This section searches for the pressure that brings the lattice parameter c of MnGa (P4/mmm) to 3.584 Å, to within 0.004 Å, using PBE calculations in GPAW. For this question the available settings are 0, 3, 6 and 9 GPa. No other values can be computed.

At 9 GPa, the first run yields 3.561 Å. Here the value is too low, and pressure usually shortens the lattice parameters. This points to 3 GPa as the next setting, which yields 3.616 Å. The last two results, joined by a straight line, reach the target at about 6.5 GPa. A run at 6 GPa, the nearest setting, gives 3.587 Å. The target, 3.584 Å, is reached within the tolerance, so the search ends.